We look for the biaxial strain in the (0001) plane that brings the mean nearest-neighbour distance of ZrSiC2 (P3m1) to 1.9984 Å, within 0.0007 Å, calculating each setting with PBE in VASP. The settings available for the runs are -2, -1, 0, +1 and +2 %, and no others.

First setting: 0 %. Result: 1.9914 Å. Our value is too low, and stretching a crystal usually moves its atoms apart. The search therefore moves to +2 %, where we get 1.9987 Å. This meets the target of 1.9984 Å within the tolerance. The search is complete.